Adjusting the biaxial strain in the (11-20) plane to reach a required mean nearest-neighbour distance of SiO2 (P6_3/mmc)

For SiO2 (P6_3/mmc), the biaxial strain in the (11-20) plane is sought at which the mean nearest-neighbour distance comes to 1.5974 Å (within 0.0008 Å). Calculations with BKS in LAMMPS were used for this. Apart from -3, -2, -1 and 0 %, no settings are accessible to the runs.

The initial run was done at 0 % and yields 1.6036 Å. The value so far is too high. Since stretching a crystal usually moves its atoms apart, the next run uses -2 %, which gives 1.5925 Å.

From a straight line through the two most recent results, the target should be met near -1.1 %. The run was made at -1 %, the nearest possible setting, giving 1.5978 Å. That lies within the tolerance, and no further runs were needed.